The aim is to find the biaxial strain in the (11-20) plane that gives TiSiC2 (P3m1) a volume per atom of 11.62 Å³, to within 0.01 Å³. Runs with PBEsol in GPAW settle the question. Runs are available only at the following settings: -1.5, -1, -0.5 and 0 %.

A first run at -1.5 % yields 11.40 Å³. At this point the value is too low. We know that stretching a crystal usually gives it more volume. Following that, the next choice is -0.5 %, and the result is 11.54 Å³. From a straight line through the two latest results, the target should be reached at roughly +0.07 %. At 0 %, the nearest setting available, the result is 11.62 Å³. That is within the tolerance, so the search ends here.